## Finding the strain along [1-100] under uniaxial stress that gives Y2ScGaN4 (R-3m) the wanted volume per atom

I want to find the strain along [1-100] under uniaxial stress at which Y2ScGaN4 (R-3m) has a volume per atom of 12.21 Å³, to within 0.01 Å³. The runs use PBEsol in VASP. The setup allows runs at -4.5, -3, -1.5 and 0 %, with no settings in between or beyond these.

First run: at 0 %, the value is 12.26 Å³.

The value so far is too high. Since stretching a crystal usually gives it more volume, the next run moves to -1.5 %, which gives 12.21 Å³.

That is close enough to the target of 12.21 Å³, and the search stops after two runs.